Locating the strain along [100] under uniaxial stress at which TiTaWMo (Pmmn) attains a prescribed transverse strain

The question here is at which strain along [100] under uniaxial stress the transverse strain of TiTaWMo (Pmmn) reaches −1.0 %, within 0.1 %, and calculations with PBEsol in VASP are used to answer it. The search is confined to the settings -3, -1.5, +1.5 and +3 %, since these are the only ones at which a run can be made.

The search opens with a run at −3 %, which gives 1.1 %. It is known that a crystal that is stretched in one direction usually shrinks across it. With the current value too high, this fixes the side on which the search must continue, and the run with +1.5 % returned −0.5 %.

A straight line through the last two runs reaches the target at about +2.9 %. The nearest available setting is +3 %, which gives −1.0 %. The value is within the tolerance, so the search stops at this point.

A complete record of the runs, listed in the order of their execution, is given in the table below.

| strain (%) | transverse strain (%) |
|---|---|
| −3 | 1.1 |
| 1.5 | −0.5 |
| 3 | −1.0 |